The goal is to find, among 13 crystals that contain platinum, a crystal whose longitudinal speed of sound is 5.399 km/s to within 0.070 km/s. The longitudinal speed of sound was computed with SevenNet-l3i5 in SevenNet 0.13.0, candidate by candidate. Here are the candidates with their known mean atomic mass:

| candidate | structure | mean atomic mass (u) |
|---|---|---|
| CoNiPt4 | P4/mmm | 150 |
| PtP2 | C2/c | 86 |
| LaNiPt4 | Cmmm | 163 |
| Pt4Si3Ge5 | P-43m | 102 |
| SrZnPt | Ima2 | 116 |
| LaZnPt4 | Cmmm | 164 |
| Ta3Nb3AlPt | R3 | 130 |
| HfVNiPt5Si8 | Pm | 93 |
| NiPtRu2Si8 | R3m | 57 |
| Nb3AlPtMo3 | R3 | 99 |
| CoNi2PtSi4 | Pm | 60 |
| Ti2CoCu2Pt2Ru | Pmmm | 97 |
| Cu2Pt2Te3S | I4/mmm | 117 |

For crystals that contain platinum, earlier results suggest that those with a higher mean atomic mass mostly have a lower longitudinal speed of sound. That helps narrow down which candidate to try.

1. The first calculation is for Ta3Nb3AlPt. It gives 4.556 km/s.
2. That's below the target. Next is PtP2, whose mean atomic mass is lower at 86 u, and it gives 4.235 km/s.
3. PtP2 went in the opposite direction to what the mean atomic mass suggested, so the mean atomic mass is only a rough guide. Since the result is below the target, I picked a crystal with a lower mean atomic mass, NiPtRu2Si8 with 57 u, and got 5.350 km/s.

It's within the tolerance, so this is the one. Total: three runs.